At which biaxial strain in the (100) plane does the density of ScAlN2 (P4/mmm) reach 4.133 g/cm³, within 0.010 g/cm³? Calculations with SevenNet-l3i5 in SevenNet answer this. The available settings are -2.4, -1.2, 0, +1.2 and +2.4 %. No others can be used.

The search begins at 0 %, with a result of 4.068 g/cm³. The value so far is too low. It is known that stretching a crystal usually lowers its density. The next run therefore used −1.2 % and gave 4.139 g/cm³. This is within the tolerance, and the search ends. Between the runs, the value should equal 4.133 g/cm³ at about −1.10 %.